The question here is which of 10 crystals that contain gallium has a basal-plane lattice thermal conductivity at 300 K of 11 W/(m K), to within 1 W/(m K). I calculated the basal-plane lattice thermal conductivity at 300 K of the candidates one after another with PET-MAD-S 1.6, using UPET.

Table 1 lists the transverse speed of sound of each candidate, taken from earlier calculations.

| candidate | transverse speed of sound (km/s) |
|---|---|
| Ga5SbAsP3 (R3m) | 2.98 |
| Al3Ga3Sb5As (P3m1) | 2.54 |
| GaIn2SbAs2 (I-4m2) | 2.21 |
| Al3Ga2As3P2 (R3m) | 3.34 |
| GaAgSe2 (I-42d) | 1.75 |
| AlGa2N3 (I-4m2) | 4.75 |
| AlGa2N3 (P-3m1) | 5.07 |
| Ga2InP3 (P3m1) | 3.09 |
| Al2GaIn2As5 (R3m) | 2.60 |
| Ga7Sb6As (R3m) | 2.37 |

I chose candidates using a trend seen in earlier results for crystals that contain gallium: those with a higher transverse speed of sound mostly also have a higher basal-plane lattice thermal conductivity at 300 K.

My first calculation was for Al3Ga2As3P2, giving 42 W/(m K). That is too high. Moving to a lower transverse speed of sound, I calculated Ga7Sb6As, whose transverse speed of sound is 2.37 km/s, and found 24 W/(m K). The result lies above the target, which calls for a lower transverse speed of sound. I took GaIn2SbAs2, at 2.21 km/s, and its calculation gave 11 W/(m K). The crystal thus meets the criterion, and the search was complete after three runs.